Among 13 films that contain cadmium, we seek one whose band gap is 0.8 eV within 0.1 eV, calculating candidates one by one with PBEsol in the unnamed plane-wave code.

The table below lists the mean nearest-neighbour distance of each candidate, taken from calculations carried out previously.

\begin{tabular}{lrrr}
\hline
candidate & crystal structure & film & mean nearest-neighbour distance (Å) \\
\hline
K2ZnCdBi2(11-20) & P-6m2 & 7.2 Å & 2.95 \\
ZnBe2CdTe3Se(010) & Cm & 4.1 Å & 2.33 \\
Nb5Cd9Pb6(111) & – & 12 Å, Pb at the surface & 2.95 \\
Cd2SiSnP4(100) & I-4 & 5.8 Å & 2.35 \\
ZnCd2HgO4(11-20) & P3m1 & 5.2 Å & 2.00 \\
Th2Zn3Cd3(0001) & – & 10 Å, Zn at the surface & 2.86 \\
ZnCd3HgTe5(010) & Cm & 6.8 Å & 2.70 \\
CdTe(11-20) & wurtzite & 9.2 Å & 2.76 \\
ZnCdO2(11-20) & P3m1 & 8.4 Å & 1.98 \\
EuCd2As2(0001) & P-3m1 & 14.2 Å & 2.73 \\
CdGeAs2(110) & – & 8 Å, As at the surface & 2.46 \\
CdHg4Te4Se(11-20) & R3m & 9.1 Å & 2.71 \\
MgCd5SeS5(10-10) & P31m & 12.4 Å & 2.47 \\
\hline
\end{tabular}

Which candidate to try is decided with reference to films that contain cadmium, for which earlier work shows that a larger mean nearest-neighbour distance is mostly accompanied by a smaller band gap. We begin with ZnCd3HgTe5(010), which gives 1.4 eV. This is too high, so a crystal with a larger mean nearest-neighbour distance is taken next: K2ZnCdBi2(11-20), whose mean nearest-neighbour distance is 2.95 Å. It gives 0.2 eV. On a linear estimate from the last two results, the target corresponds to a mean nearest-neighbour distance of roughly 2.83 Å. The closest remaining candidate is Th2Zn3Cd3(0001), at 2.86 Å, which yields 0.0 eV. Contrary to the rule of thumb, Th2Zn3Cd3(0001) has moved away from the target, and so the mean nearest-neighbour distance cannot be the only factor. We carry on with the remaining candidates. Being too low, the result points towards a smaller mean nearest-neighbour distance. The choice falls on CdHg4Te4Se(11-20) (2.71 Å), which gives 0.7 eV. This crystal therefore meets the requirement, and the search is complete.